## Search for a target elastic constant C11 among crystals of space group P-3m1 that contain platinum

Calculations with PBEsol in VASP 6.6.1 are used to find, among 9 crystals of space group P-3m1 that contain platinum, one whose elastic constant C11 equals 196.4 GPa within 6.0 GPa. One candidate is calculated at a time.

The formation energy of each candidate is known from earlier calculations and is listed below.

```
candidate,formation energy (eV/atom)
Rb2PtGe2,0.00
Cs2PtC2,-0.05
Rb2PtC2,-0.02
PdPtTe4,-0.39
Cs2PtGe2,-0.05
Rb2PtSi2,0.03
K2PtC2,-0.04
PdPtSe2,-0.21
Ga3Pt2,-0.61
```

Earlier results for crystals of space group P-3m1 that contain platinum show that those with a higher formation energy mostly have a lower elastic constant C11. This guides the choice of the next candidate.

For Rb2PtSi2, the first crystal calculated, the elastic constant C11 is 18.6 GPa.

Too low, so the search moves to a lower formation energy. Ga3Pt2, with -0.61 eV/atom, gives 199.8 GPa.

The result is close enough to 196.4 GPa, so this is the crystal that was looked for. The search took two runs.